I ask which of 12 crystals of space group P3m1 that contain platinum has a Fermi velocity of 4.53 ×10⁵ m/s, within 0.09 ×10⁵ m/s, and calculate the Fermi velocity for one candidate at a time with PBE in VASP. I list the volume per atom of each candidate as found in earlier calculations.

| candidate | volume per atom (Å³) |
|---|---|
| NaPdPtSb | 21.251 |
| Fe2NiPt | 12.958 |
| CuAgPtIr | 15.016 |
| InAuPtSn | 22.000 |
| NiCu2Pt | 12.936 |
| CoCuPt | 13.197 |
| FePdPt | 14.540 |
| FeCoPt | 13.169 |
| AgPt2Ru | 15.650 |
| CoPdPt | 14.196 |
| MnCoPt | 13.516 |
| NiAg2Pt | 15.578 |

For crystals of space group P3m1 that contain platinum, earlier results show that a higher Fermi velocity mostly comes with a larger volume per atom. This guides my choice among the candidates.

1. The first candidate is InAuPtSn, and its Fermi velocity comes out as 8.35 ×10⁵ m/s.
2. The value exceeds the target. Next comes FePdPt, with a smaller volume per atom of 14.540 Å³, and it gives 4.53 ×10⁵ m/s.

With this result the crystal matches the target, and I stop.